To find out at which strain along [110] under uniaxial stress the uniaxial stress of MgS (rock salt) equals -4.3 GPa within 0.4 GPa, a series of PBEsol runs was made in ABINIT. The available runs cover -3, -1.5, +1.5 and +3 %, and nothing in between or beyond.

A first calculation at +3 % comes out at 3.7 GPa.

The value so far is too high. Since more stretching needs more tensile stress, the next setting to try is -1.5 %, which gives -2.0 GPa.

A linear estimate from the last two runs points to about -3.3 %. We use -3 %, the closest setting available, and get -4.3 GPa.

That is within the tolerance, so the search stops here.